Using rVV10 in VASP, I searched for the thickness of a film with (111) faces at which CdF2 (fluorite) has a band gap of 3.044 eV, to within 0.009 eV. The crystal structures were relaxed beforehand with r2SCAN, not with the method used here. The available runs cover 6.2, 9.3, 12.5 and 15.6 Å and nothing in between.

The first run, at 15.6 Å, gives 2.942 eV.

My first run used a setting at one end of the available range, and the value came out too low. That left only the settings on one side. I ran 9.3 Å next, and it gave 3.045 eV.

That is within the tolerance, so I ended the search here after two runs.